### Which thickness of a film with (11-20) faces gives InHgPSe (R3m) the minimum direct gap we want?

The task is to find the thickness of a film with (11-20) faces at which InHgPSe (R3m) has a minimum direct gap of 1.179 eV, within 0.020 eV. I use WC in SIESTA for the calculations. For the structures themselves I relied on a prior relaxation with HSE06. You can choose among 6.3, 8.4, 10.5 and 12.6 Å, since these are the settings at which runs can be done.

Starting at 12.6 Å, I obtain 0.824 eV.

Too low on the first run, at a setting that cannot be pushed further: so the remaining candidates all lie on one side. The next run uses 10.5 Å and gives 0.936 eV.

That step was in the right direction, though too small. At 6.3 Å, further along, I get 1.214 eV.

Since 6.3 Å and 10.5 Å bracket the target, my next run is at 8.4 Å, in between. It yields 1.173 eV.

Close enough: the search finishes here, after four runs in total.